Which of these 10 crystals that contain scandium has a band gap of 0.83 eV, within 0.10 eV? We calculate the band gap one candidate at a time, using r2SCAN+SOC in VASP. Before these calculations, the structures were relaxed with PBEsol. Candidates and their known mean atomic mass:

\begin{tabular}{lr}
\hline
candidate & mean atomic mass (u) \\
\hline
Y6ScInN8 (R-3m) & 50.33 \\
ScAl2N3 (P3m1) & 23.49 \\
ScAlN2 (P3m1) & 24.99 \\
CuScO2 (P6\_3/mmc) & 35.12 \\
Sc3InN (Pm-3m) & 52.74 \\
ScAuGe (P6\_3mc) & 104.85 \\
ScInN2 (P3m1) & 46.95 \\
ScGaN2 (P3m1) & 35.67 \\
ScCN2F (Cmcm) & 20.80 \\
ScN (rock salt) & 29.48 \\
\hline
\end{tabular}

In earlier results for crystals that contain scandium, mean atomic mass and band gap mostly move in opposite directions. A higher mean atomic mass points to a smaller band gap. The next candidate is picked on that basis.

First candidate: ScAuGe. Its band gap is 0.00 eV. Too low. Next is a crystal with a lower mean atomic mass: Sc3InN, at 52.74 u. It gives 0.00 eV. Below target. Next candidate: ScGaN2, whose mean atomic mass is lower at 35.67 u. Result: 2.63 eV. By a straight line through the last two results, the target lies near 47.35 u in mean atomic mass. ScInN2 is closest at 46.95 u. It gives 1.86 eV. Too high, so we look for a higher mean atomic mass. Y6ScInN8 has 50.33 u. It gives 0.77 eV. The target was 0.83 eV. This crystal meets it, so the search stops.